The task is to find the pressure at which Mg4As2O9 (P-3) has a mean nearest-neighbour distance of 1.887 Å, to within 0.001 Å. The answer is sought through SevenNet-0 calculations in SevenNet. The available runs are limited to the settings 0, 2, 4, 6 and 8 GPa.

A first run at 0 GPa gives 1.895 Å. It is known that pressure usually brings the atoms closer together. With the current value too high, the appropriate next setting is therefore 2 GPa, giving 1.889 Å. The change was in the right direction but too small, and 4 GPa, further along, is tried next, giving 1.883 Å. Settings 2 GPa and 4 GPa, which are neighbours, give results either side of 1.887 Å, and neither lies within the tolerance, so no setting is found. The closest result is that of 2 GPa, namely 1.889 Å. A straight-line estimate puts the target at about 2.7 GPa.

All runs are summarised in the table below, in chronological order.

| pressure (GPa) | mean nearest-neighbour distance (Å) |
|---|---|
| 0 | 1.895 |
| 2 | 1.889 |
| 4 | 1.883 |